I search for the pressure at which the change in volume per atom of LaB6 (Pm-3m) comes to -4.8 %, accepting a deviation of 0.2 %. Each run is an r2SCAN+D3(BJ) calculation in GPAW 26.7.0. I can only carry out calculations at 2.5, 5, 7.5 and 10 GPa and at no other setting.

At 5 GPa I obtain -2.6 %.

Too high. I need a second run to see which way to move, and at 10 GPa I obtain -4.8 %. With this I have met the target of -4.8 % after two runs.